Which of 15 crystals that contain scandium has a Young's modulus of 421.5 GPa, within 10.0 GPa? Candidates are calculated one after another with PET-MAD-S 1.6+D3(BJ) in UPET. Earlier calculations give the volume per atom of each candidate, as listed below.

| candidate | volume per atom (Å³) |
|---|---|
| Sc2InN3 (Immm) | 11.629 |
| Y2Sc2InN5 (C2/m) | 12.828 |
| Sc5AlIn2N8 (P2) | 11.138 |
| Lu2ScInN4 (R3m) | 12.357 |
| YScInN3 (I4mm) | 12.817 |
| ScBi2SbTe6 (R3m) | 33.000 |
| YScInN3 (Pmmm) | 12.778 |
| YSc2InN4 (Cmme) | 12.390 |
| ScAg2AsS4 (P2/m) | 18.966 |
| YSc5N6 (P2/m) | 11.685 |
| Y6ScAlN8 (C2/m) | 13.364 |
| Sc2AlIn3N6 (Cm) | 14.151 |
| Sc2Al2GaN5 (R-3m) | 9.539 |
| Sc4AlGaN6 (Pmmm) | 10.427 |
| Sc5In2N7 (C2/m) | 11.528 |

Earlier results for crystals that contain scandium show that those with a larger volume per atom mostly have a lower Young's modulus. This guides the choice among the candidates. The first candidate is Y2Sc2InN5, with a Young's modulus of 289.4 GPa. The value is below the target. A candidate with a smaller volume per atom, Sc2Al2GaN5 at 9.539 Å³, gives 415.9 GPa. The search ends here, since this crystal meets the target of 421.5 GPa.